Adjustment of biaxial strain in the (10-10) plane to reach the required volume per atom of ZnO (wurtzite)

Objective: find the biaxial strain in the (10-10) plane at which the volume per atom of ZnO (wurtzite) reaches 11.681 Å³, within 0.020 Å³. Method: PBEsol calculations in the unnamed plane-wave code. Runs are available only at the following settings: -3, -2, -1 and 0 %.

Run 1 at 0 %: 11.777 Å³. Value so far: too high. Known behaviour: stretching a crystal usually gives it more volume. Next setting: −1 %, result 11.677 Å³. The target of 11.681 Å³ is met within tolerance, and the search stops here. Interpolation between the runs puts exactly 11.681 Å³ at about −0.96 %.